We looked for a crystal among 13 crystals that contain nitrogen whose band gap is 3.4 eV, with a tolerance of 0.1 eV. Each candidate was calculated in turn with PBE+D3(BJ) in GPAW. We did not relax the structures in this step. They had already been relaxed with PBE.

Here is the mean atomic mass of each candidate, which is known before the search starts.

```
candidate	mean atomic mass (u)
Al2Ga3InN6 (P3m1)	38.5
Ge3N4 (P31c)	39.1
SiGeN2O (Cm)	28.9
InN (zinc blende)	64.4
Ga2AsN (P3m1)	57.1
In4PN3 (P-43m)	66.5
MgSiN2 (Pna2_1)	20.1
In2AsN (P3m1)	79.6
Al3InAs2N2 (P3m1)	46.7
LiNO3 (R-3c)	13.8
GaAlN2 (Cm)	31.2
GaAlN2 (F-43m)	31.2
Al2Ga3InN6 (Cm)	38.5
```

Our choice was guided by earlier results for crystals that contain nitrogen, where those with a higher mean atomic mass mostly have a smaller band gap.

1. For MgSiN2, our first candidate, we get a band gap of 4.0 eV.
2. This is too high, so next we tried a crystal with a higher mean atomic mass: GaAlN2 (Cm), whose mean atomic mass is 31.2 u. It gives 2.7 eV.
3. A linear estimate based on the last two results gives a mean atomic mass of about 25.2 u. Of the remaining crystals, SiGeN2O is closest at 28.9 u, and its result is 3.4 eV.

This crystal fits the target of 3.4 eV, and the search ends after three runs.